Which of these 9 crystals that contain tantalum has an effective hole mass of 1.741 mₑ, give or take 0.020 mₑ? We go through them one by one, computing the effective hole mass with revPBE in SIESTA. The starting point is a set of structures relaxed with PBEsol, a different method from the one behind these results. Earlier calculations provide the band gap for all of the candidates, collected in this table:

```
candidate    structure  band gap (eV)
SrLi2Ta2O7      I4/mmm          2.183
Li2TaNbO6          R-3          2.813
SrLi2TaNbO7     P4/mmm          1.575
Ba2TaAlO6       P4/mmm          0.896
Ta2O5             Pmmn          2.123
Li2TaNbO6           R3          3.456
MgTa2O6       P4_2/mnm          2.894
SrLi2TaNbO7       I4mm          1.584
YTaO4             P2_1          3.153
```

Earlier results for crystals that contain tantalum show that a larger band gap mostly goes with a larger effective hole mass, and we use that to pick the next candidate.

1. First up is SrLi2Ta2O7, which gives 1.545 mₑ.
2. Since that is too low, MgTa2O6, with a larger band gap of 2.894 eV, is next. Result: 1.937 mₑ.
3. Drawing a straight line through the last two points, the target should sit near a band gap of 2.538 eV. The closest remaining candidate is Li2TaNbO6 (R-3), at 2.813 eV, which gives 1.742 mₑ.

That matches the target of 1.741 mₑ, so this is the crystal the search was after.